At which biaxial strain in the (100) plane does the density of RbN3 (P4/mmm) reach 2.67 g/cm³, within 0.01 g/cm³? This is determined here through r2SCAN+D3(BJ) calculations in VASP. Only the settings -1.5, 0, +1.5 and +3 % are accessible to the calculations.

The run at 0 % returns 2.78 g/cm³. At this stage the result is too high. It is known that stretching a crystal usually lowers its density. The search therefore moves to +3 %, where the value is 2.66 g/cm³. The target is thereby reached within the tolerance, which ends the search after a total of two runs. By interpolation, a value of precisely 2.67 g/cm³ corresponds to roughly +2.75 %.